The question is which of 12 zinc vacancies has a defect formation energy of 3.278 eV, within 0.100 eV. The defect formation energy is calculated with r2SCAN in the unnamed code, one candidate at a time.

Previously calculated values of the outward shift of the neighbours are shown below. Each row is one candidate.

```
candidate,crystal structure,defect,mean outward shift of neighbours (Å)
Mg4Zn3O7,C2/m,"Zn vacancy (site 2 of 2), cell of 55 atoms",0.138
MgZnSeS,P3m1,"Zn vacancy (next to 3 S and 1 Se), cell of 47 atoms",0.015
Mg2ZnO3,P-3m1,"Zn vacancy, cell of 23 atoms",0.084
ZnCdO2,Cm,"Zn vacancy, +3% biaxial strain in the (10-10) plane, cell of 35 atoms",0.487
ZnAl3C3,R3m,"Zn vacancy, cell of 27 atoms",0.108
Zn5Te3S2,R3m,"Zn vacancy (site 2 of 5), cell of 29 atoms",-0.211
Mg2Zn3O5,R3m,"Zn vacancy (site 2 of 3), cell of 29 atoms",0.221
Zn3TeSeS,P3m1,"Zn vacancy (next to 1 S and 3 Se), cell of 35 atoms",-0.049
ZnCd2S3,Imm2,"Zn vacancy, cell of 29 atoms",0.006
ZnGa2O4,spinel,"Zn vacancy, cell of 27 atoms",0.115
Mg3ZnO4,Cmmm,"Zn vacancy, cell of 31 atoms",0.112
ZnN6,C2,"Zn vacancy, cell of 27 atoms",0.231
```

Candidates are chosen with one trend in mind. In earlier results for zinc vacancies, those with a larger outward shift of the neighbours mostly show a higher defect formation energy.

Candidate one is the Zn vacancy in Mg3ZnO4. Its calculated defect formation energy is 5.865 eV. The result is above the target. The next candidate should have a smaller outward shift of the neighbours. That is the Zn vacancy in Zn5Te3S2, at -0.211 Å, which gives 2.165 eV. A linear estimate from the last two results points to an outward shift of the neighbours near -0.114 Å. The closest remaining candidate is the Zn vacancy in Zn3TeSeS (-0.049 Å). Its result is 3.331 eV. This crystal is the one that was searched for.